**Control of maximum zone-centre phonon frequency without LO shift in InSe (P6_3/mmc) by biaxial strain in the (0001) plane**

This memo describes a search for the biaxial strain in the (0001) plane at which InSe (P6_3/mmc) has a maximum zone-centre phonon frequency without LO shift of 229 cm⁻¹, with a tolerance of 1 cm⁻¹. The calculations use PBE+D3(BJ) in the unnamed code. Calculations are available only at the following settings: -4.5, -3, -1.5 and 0 %.

The first run, at 0 %, gives 223 cm⁻¹.

The opening run was placed at the end of the range and returned a value below the target. This leaves candidate settings on one side only. The run at -1.5 % follows and yields 229 cm⁻¹.

The result is close enough to the target, and the search stops after two runs.